r2SCAN calculations in VASP 6.6.1 locate the pressure that gives TlBiS2 (R-3m) a change in volume per atom of -3.9 %, within 0.1 %. The setup permits calculations at 0.5, 1, 1.5 and 2 GPa and at no other settings.

At 1.5 GPa, the first run yields -3.0 %.

The value exceeds the target. A single run gives no direction, so we try 1 GPa next and get -2.1 %.

A linear estimate from the last two results points to roughly 2.00 GPa, so the next run goes to 2 GPa, the closest available setting, and returns -3.9 %.

The result lies within the tolerance, which ends the search after three runs.